## Finding the biaxial strain in the (0001) plane that gives Zn2HgS3 (P3m1) the wanted in-plane stress

At what biaxial strain in the (0001) plane does the in-plane stress of Zn2HgS3 (P3m1) come to 0.593 GPa (within 0.100 GPa)? To find out, we ran PBEsol calculations in VASP. Runs can only be done at the following settings: -1, -0.5, +0.5 and +1 %.

At −1 %, the first calculation gives −1.202 GPa.

The value so far is too low. Since more stretching needs more tensile stress, the next setting to try is +0.5 %, and it gives 0.576 GPa. That lands within the tolerance, so we are done after two runs.